Search over biaxial strain in the (001) plane for a target mean nearest-neighbour distance of CoNiSi2 (Pmc2_1)

At which biaxial strain in the (001) plane does the mean nearest-neighbour distance of CoNiSi2 (Pmc2_1) reach 2.2603 Å, within 0.0004 Å? PBEsol calculations in SIESTA 5.4.2 answer this. Runs can be done only at -1, -0.5, 0, +0.5 and +1 %.

At -1 %, the first result is 2.2590 Å.

So far the result is too low, and stretching a crystal usually moves its atoms apart. The search therefore moves to 0 % and obtains 2.2623 Å.

A linear estimate based on the last two runs gives about -0.61 %. The closest setting available is -0.5 %, with 2.2603 Å.

The result is close enough to 2.2603 Å, and the search ends here.

The following table gives every run described above, listed in the order of execution.

| strain (%) | mean nearest-neighbour distance (Å) |
|---|---|
| -1 | 2.2590 |
| 0 | 2.2623 |
| -0.5 | 2.2603 |